A crystal with a set shear modulus, sought among crystals that contain lead

Among 11 crystals that contain lead, one with a shear modulus of 64 GPa, within 2 GPa, is to be found. Candidates are calculated one at a time with SevenNet-0 in SevenNet 0.13.0. The candidates and their formation energy, taken from earlier calculations:

| candidate | structure | formation energy (eV/atom) |
|---|---|---|
| Pb6Se5O | C2/m | -0.58 |
| TiPbSeO2 | P4/mmm | -1.60 |
| HfFePb | P-62m | 0.14 |
| Sr2RuPbO6 | P4/mmm | -1.69 |
| Ba2SnPbO6 | P4/mmm | -1.97 |
| TiTaPb2O6 | P4/mmm | -2.24 |
| Zn2SnPbAs4 | Ama2 | -0.10 |
| Ga2AuPb2 | Aea2 | -0.07 |
| HfTi2Pb3O9 | Cmm2 | -2.44 |
| Sn4PbTe4Se | I4/mmm | -0.37 |
| ZrTiPb2O6 | P4/mmm | -2.35 |

Previous results for crystals that contain lead indicate that a higher formation energy mostly comes with a lower shear modulus. Candidates were chosen with this in mind.

1. First candidate: ZrTiPb2O6. Result: 75 GPa.
2. The result is too high, so a crystal with a higher formation energy is taken next: Ba2SnPbO6, with -1.97 eV/atom. It gives 69 GPa.
3. A straight line through the last two results puts the target at a formation energy of about -1.65 eV/atom. Of those left, Sr2RuPbO6 comes nearest (-1.69 eV/atom) and gives 48 GPa.

No crystal was found after three runs. A formation energy between -1.97 eV/atom and -1.69 eV/atom is indicated by the results and by the rule that guided the search. No untried candidate lies in this interval. The nearest value obtained was 69 GPa, for Ba2SnPbO6.